**Selection of a crystal by volume per atom from crystals that contain iron**

To identify which of 10 crystals that contain iron reaches a volume per atom of 11.98 Å³, within 0.10 Å³, the candidates are calculated in turn with PBE in VASP 6.6.1. For every candidate, the mean atomic mass is already available, as listed below.

<table>
<tr><th>candidate</th><th>structure</th><th>mean atomic mass (u)</th></tr>
<tr><td>InFeBi2O6</td><td>R3</td><td>68.5</td></tr>
<tr><td>Ta2CrFe3</td><td>Cmcm</td><td>96.9</td></tr>
<tr><td>La3Al2FeO9</td><td>P4/mmm</td><td>44.7</td></tr>
<tr><td>Fe6TeSe5</td><td>R32</td><td>71.5</td></tr>
<tr><td>Hf4Fe5Ni3</td><td>P6_3/mmc</td><td>97.4</td></tr>
<tr><td>Tb2Fe3Co9P7</td><td>P-6</td><td>58.7</td></tr>
<tr><td>Mn3Fe2</td><td>I4/mmm</td><td>55.3</td></tr>
<tr><td>GaFeNiPt</td><td>F-43m</td><td>94.8</td></tr>
<tr><td>NbFePb2O6</td><td>Amm2</td><td>65.9</td></tr>
<tr><td>MnFeAs2O6</td><td>R3m</td><td>35.7</td></tr>
</table>

For crystals that contain iron, a higher mean atomic mass has mostly been found together with a larger volume per atom. The next candidate is chosen on this basis.

1. A volume per atom of 11.12 Å³ is obtained for the first candidate, Mn3Fe2.
2. This is too low, so a crystal with a higher mean atomic mass is taken next: InFeBi2O6, with 68.5 u. It gives 14.03 Å³.
3. From a linear estimate through the last two results, the target corresponds to a mean atomic mass of about 59.2 u. The closest remaining candidate is Tb2Fe3Co9P7, with 58.7 u, which yields 11.99 Å³.

The crystal sought is thus found after three runs.